Progress on screening crystals that contain carbon by minimum direct gap

Among 10 crystals that contain carbon, we are looking for a minimum direct gap of 1.5 eV, within 0.1 eV, calculating one candidate after another with rev-vdW-DF2 in CP2K. The crystal structures were relaxed beforehand with PBE. Here is the mean atomic mass of each candidate, which we already know:

| candidate | structure | mean atomic mass (u) |
|---|---|---|
| HfSi5C6 | R3 | 32.58 |
| HfSiC2 | R3m | 57.65 |
| SiC | R-3m | 20.05 |
| NaLiC2 | C2/c | 13.49 |
| TiSi5C6 | R3 | 21.70 |
| GePbCO6 | P2 | 43.09 |
| HfTiSi2C4 | P3m1 | 41.32 |
| ZrSi5C6 | R3 | 25.31 |
| SiSnC2 | I-42d | 42.70 |
| HfSi4C5 | R3m | 35.09 |

Among crystals that contain carbon, a higher mean atomic mass has mostly gone with a smaller minimum direct gap in earlier results, so that is our guide here.

Starting with TiSi5C6, we get a minimum direct gap of 2.1 eV. That is too high, so we moved to a crystal with a higher mean atomic mass: HfSi5C6, at 32.58 u. It gives 2.1 eV. Too high. Going to a higher mean atomic mass, we tried GePbCO6 (43.09 u) and got 1.1 eV. A linear estimate from the last two results points to a mean atomic mass near 38.89 u. The nearest remaining candidate is HfTiSi2C4 (41.32 u), which gives 1.0 eV. The result for HfTiSi2C4 moved away from the target, against the rule of thumb, so the mean atomic mass is not all that matters. We carry on with the search. Since we fell short, the next candidate is HfSi4C5, whose mean atomic mass is lower at 35.09 u. It comes out at 1.5 eV. That matches the target of 1.5 eV, so this crystal is our answer and the search is done.